Among 11 crystals that contain calcium, find one with a density of 5.4 g/cm³ to within 0.1 g/cm³. Each candidate needs its own PET-OMat-S calculation in UPET.

For each candidate we already have the mean atomic mass:

| candidate | structure | mean atomic mass (u) |
|---|---|---|
| Ca2In | Pnma | 64.99 |
| CaAgP | P-62m | 59.64 |
| Ca2Y2As2C | P-6m2 | 59.97 |
| Sr2Ca2Bi2O | Imm2 | 98.48 |
| Ca2Ti2MnO8 | C2/m | 27.60 |
| CaPb3 | Cu3Au type | 165.42 |
| Ca2CuGe | Amm2 | 54.08 |
| Ca3SnH2 | Cmcm | 40.16 |
| CaAg | Cmcm | 73.97 |
| CaMnF6 | Fm-3m | 26.13 |
| Sr2CaMgCu4As4 | C2/m | 66.12 |

Earlier work on crystals that contain calcium helps here. In those crystals, the density mostly rises as the mean atomic mass rises. So we pick candidates accordingly.

CaAg comes first. Its density is 4.5 g/cm³. Too low. The next candidate should have a higher mean atomic mass. We take Sr2Ca2Bi2O (98.48 u), which gives 5.4 g/cm³. This is the crystal we were looking for.